The question addressed here was at which biaxial strain in the (001) plane the in-plane stress of ZrSi4GeN8 (I-4) would equal 1.056 GPa to within 0.200 GPa. It was answered with MACE-MPA-0 calculations in MACE. The grid of settings comprised -1.6, -0.8, +0.8 and +1.6 % only.

A first calculation was made at −0.8 % and gave −1.224 GPa. The result was too low. It is known that more stretching needs more tensile stress. The search therefore moved to +1.6 %, and this run gave 2.170 GPa.

According to a linear estimate based on the last two runs, the target lay at about +0.81 %. The next run was therefore made at +0.8 %, giving 1.131 GPa. With this result inside the tolerance, the search ended.